# The volume per atom of Zn2As2O7 (C2/m) as a function of the biaxial strain in the (100) plane

Calculations with PET-OMat-S+D3(BJ) in UPET 0.3.1 are used to find a biaxial strain in the (100) plane for Zn2As2O7 (C2/m). At that setting, the volume per atom should equal 12.217 Å³ within 0.010 Å³. Calculations are available only at the following settings: 0, +0.5, +1 and +1.5 %.

We begin at +1.5 %. The result is 12.351 Å³.

The current value is too high. We recall that stretching a crystal usually gives it more volume. This points to +0.5 % as the next setting, and the calculation gives 12.244 Å³.

This moved toward the target but stopped short. A run further along, at 0 %, gives 12.185 Å³.

The settings 0 % and +0.5 % are neighbours, and the target of 12.217 Å³ lies between their results. Neither result is within the tolerance. The closest is +0.5 %, with 12.244 Å³. A straight line between the two results reaches the target at about +0.27 %.